Matching a target maximum zone-centre phonon frequency without LO shift within crystals that contain yttrium

Goal: among 11 crystals that contain yttrium, find one whose maximum zone-centre phonon frequency without LO shift is 233 cm⁻¹, allowing 20 cm⁻¹ either way. We run PET-MAD-S 1.6 in UPET for one candidate at a time. For each candidate, the volume per atom is already known from earlier calculations:

```json
[
  {"candidate": "YPdGe", "structure": "half-Heusler", "volume per atom (Å³)": 21.8},
  {"candidate": "YGa5Co", "structure": "P4/mmm", "volume per atom (Å³)": 16.9},
  {"candidate": "Y4Te2Se", "structure": "R-3m", "volume per atom (Å³)": 29.2},
  {"candidate": "Y5GaN6", "structure": "P3m1", "volume per atom (Å³)": 16.3},
  {"candidate": "Na2YAuF6", "structure": "Fm-3m", "volume per atom (Å³)": 19.0},
  {"candidate": "YAu", "structure": "CsCl type", "volume per atom (Å³)": 23.3},
  {"candidate": "YW6P4Cl4", "structure": "P-1", "volume per atom (Å³)": 19.2},
  {"candidate": "YGaAs2", "structure": "P-4m2", "volume per atom (Å³)": 28.3},
  {"candidate": "YRh", "structure": "CsCl type", "volume per atom (Å³)": 19.9},
  {"candidate": "YSc3Al2N6", "structure": "Cm", "volume per atom (Å³)": 11.4},
  {"candidate": "YGa2InN4", "structure": "Pmmm", "volume per atom (Å³)": 11.7}
]
```

The choice is guided by a trend seen in earlier results for crystals that contain yttrium: the ones with a larger volume per atom mostly have a lower maximum zone-centre phonon frequency without LO shift. We start with YPdGe, which gives 179 cm⁻¹. That is too low, so we pick a crystal with a smaller volume per atom next: YRh, whose volume per atom is 19.9 Å³. It gives 151 cm⁻¹. YRh does not follow the rule of thumb: its result moved away from the target. So the volume per atom is not everything, and we continue. Since that falls short, we go for a smaller volume per atom. YGa5Co, with a volume per atom of 16.9 Å³, gives 249 cm⁻¹. With 249 cm⁻¹, YGa5Co is within range of 233 cm⁻¹. The search needed three runs.